Find the biaxial strain in the (001) plane for which the in-plane stress of Cs2SnCl6 (Fm-3m) equals 0.22 GPa, within 0.03 GPa. The calculations use PBE and run in VASP 6.6.1. Calculations are available only at -2, -1, +1 and +2 %.

At -1 %, the first calculation gives -0.15 GPa. We have a value that is too low. It is known that more stretching needs more tensile stress. This points to +1 % as the next setting. That run gives 0.13 GPa. By a linear estimate, the target is reached at about +1.6 %. We take +2 %, the nearest setting. The run gives 0.24 GPa. This is within the tolerance, so the search ends.